### Searching among crystals that contain lithium for a chosen band gap

The search covers 9 crystals that contain lithium, with the goal of a band gap of 1.63 eV within 0.20 eV. One candidate at a time is calculated with mBJ, run in VASP. Structural relaxation was carried out in advance with PBEsol, and the values were calculated for those structures.

Each candidate's mean atomic mass, which is already available, is given in the table below.

| candidate | structure | mean atomic mass (u) |
|---|---|---|
| KLiTe | P4/nmm | 58 |
| Li2ScBiS4 | C2/m | 50 |
| LiSiBO4 | I-4 | 16 |
| Li3As | P6_3/mmc | 24 |
| LiInSe2 | R-3m | 70 |
| KLiTa2Se6 | R3 | 88 |
| Li6AsPO8 | P23 | 17 |
| Li2ZrMoO6 | R3 | 30 |
| LiGaSe2 | I-42d | 59 |

Previous work on crystals that contain lithium indicates that a higher mean atomic mass usually accompanies a smaller band gap. This relation helps decide which candidate to try next.

Starting with Li6AsPO8, we obtain 6.92 eV.

As the result exceeds the target, we turn to a crystal with a higher mean atomic mass, namely LiInSe2 (70 u), which yields 1.65 eV.

Its result matches the target of 1.63 eV within the tolerance, so the search stops after two runs with this crystal.